The search covers 9 crystals of three elements and seeks a band gap of 0.353 eV, within 0.050 eV. Each step is one PBE calculation in GPAW. All calculations use structures relaxed earlier with LDA. The mean atomic mass of each candidate is already known:

```
candidate,structure,mean atomic mass (u)
HfV2W3,Cmmm,138.6
Zn2IBr3,P-6m2,82.9
B6Sb5P,P3m1,58.7
Zn4SeS3,P3m1,54.6
Sc5InN6,P-3m1,35.3
Ta3VO10,Pm,53.8
Al4AsP3,Amm2,34.5
TiNbSi2,Pmmm,49.2
AlNi2Mo,Heusler,60.1
```

Earlier results for crystals of three elements show that those with a higher mean atomic mass mostly have a smaller band gap. This guides the choice. Zn2IBr3 is calculated first and gives 0.000 eV. Too low, so next a crystal with a lower mean atomic mass: AlNi2Mo, at 60.1 u. It gives 0.000 eV. To raise the result, the next crystal has a lower mean atomic mass: Sc5InN6, 35.3 u, giving 0.328 eV. With this result the target 0.353 eV is met, and this crystal is the answer.